### Which of the crystals that contain gallium comes closest to the target formation energy

Using PBEsol in VASP, we searched among 12 crystals that contain gallium for one whose formation energy is −0.93 eV/atom, allowing a deviation of 0.04 eV/atom, and calculated the candidates one by one.

Previous calculations provide the volume per atom for all candidates, which are summarised in the table that follows.

```
candidate	structure	volume per atom (Å³)
LiGaS2	P3m1	19.661
Ga2AuBi3	P6/mmm	24.801
Ga4PN3	Amm2	13.388
Li5GaTeN2	P4/mmm	15.437
Ga2In2SbP3	Cmm2	24.680
GaIn5Sb5As	Cm	32.496
AlGa3In2Sb6	P3m1	30.734
Sc2Al3GaIn2N8	C2/m	10.226
TaGaNi3Cu3	Pmmm	12.053
ScAl2GaN4	P-42m	11.608
Al4GaN5	R-3m	8.504
AlGa2Co3	I4/mmm	11.371
```

Among crystals that contain gallium, a larger volume per atom has generally gone together with a higher formation energy in earlier results, so the search was steered accordingly. We began with TaGaNi3Cu3 and obtained a formation energy of −0.08 eV/atom. The result was too high. We therefore chose a candidate with a smaller volume per atom, Sc2Al3GaIn2N8 with 10.226 Å³, and obtained −0.93 eV/atom. That matches the target of −0.93 eV/atom, and the search was complete.